The runs below seek the pressure at which MgO (rock salt) has a mean nearest-neighbour distance of 2.098 Å, within 0.001 Å. All of them were carried out with PBEsol in VASP. Calculations in this data set can be run only at 0, 1.5, 3 and 4.5 GPa, and no intermediate settings are available.

The search begins at 0 GPa, where the result is 2.105 Å. The result up to here was too high. Given that pressure usually brings the atoms closer together, the appropriate next setting was 3 GPa, and it gave 2.092 Å. A straight line through the last two runs reaches the target at about 1.6 GPa. The nearest available setting is 1.5 GPa, and the run there gives 2.098 Å. This is within the tolerance of the target, so the search ended here after three runs.